The aim of this search is to find which of 11 crystals of space group Cmm2 has a transverse speed of sound of 3.62 km/s, within 0.10 km/s. The transverse speed of sound is calculated with SevenNet-0+D3(BJ) in SevenNet for one candidate at a time. Earlier calculations provide the mean nearest-neighbour distance of each candidate, and the table below summarises them.

| candidate | mean nearest-neighbour distance (Å) |
|---|---|
| Ti2SiSnO8 | 1.8776 |
| Zn2CdHgTe2Se2 | 2.5771 |
| SiSnPb2O8 | 1.9393 |
| Sc2ZnSe2S2 | 2.4167 |
| Zr2SiSnO8 | 1.9316 |
| Hf2SiSnO8 | 1.9235 |
| Zn2BeCdTe2Se2 | 2.4057 |
| ZnIn2Se2S2 | 2.4275 |
| ZnGa2Se2S2 | 2.3488 |
| Hf2GeSnO8 | 1.9892 |
| ZnAl2Se2S2 | 2.3223 |

Earlier results for crystals of space group Cmm2 indicate that a larger mean nearest-neighbour distance mostly goes together with a lower transverse speed of sound. The choice of candidates was based on this.

The first candidate is Zn2CdHgTe2Se2, and its transverse speed of sound comes out as 1.37 km/s. This is too low, so a crystal with a smaller mean nearest-neighbour distance is tried next: Hf2GeSnO8, whose mean nearest-neighbour distance is 1.9892 Å. It gives 3.44 km/s. A straight line through the last two results puts the target at a mean nearest-neighbour distance of about 1.9381 Å. Of the remaining candidates, SiSnPb2O8 comes nearest, with 1.9393 Å, and it gives 2.96 km/s. Against the rule of thumb, SiSnPb2O8 lies further from the target than the previous candidate. Evidently the mean nearest-neighbour distance is not all that counts, and further candidates are considered. With the result too low, Ti2SiSnO8 is chosen next for its smaller mean nearest-neighbour distance of 1.8776 Å. It gives 4.61 km/s. By a linear estimate from the last two runs, the target lies at a mean nearest-neighbour distance of about 1.9146 Å. The calculation for the nearest remaining candidate, Hf2SiSnO8 with 1.9235 Å, gives 3.65 km/s. The search is complete with Hf2SiSnO8, which reaches 3.65 km/s and so meets the target of 3.62 km/s after five runs.